The question is at which share of O replaced by Se the density of Na2O (antifluorite) reaches 2.53 g/cm³, within 0.01 g/cm³. We answer it with PBEsol calculations in Quantum ESPRESSO. Only 0, 25, 75 and 100 % are possible settings for a run here.

We start at 0 % and get 2.42 g/cm³. The first run used a setting at the end of the range. Its result was too low. Only settings on one side remain. The next run uses 25 %. It gives 2.53 g/cm³. That lands within the tolerance around the target 2.53 g/cm³, and we stop.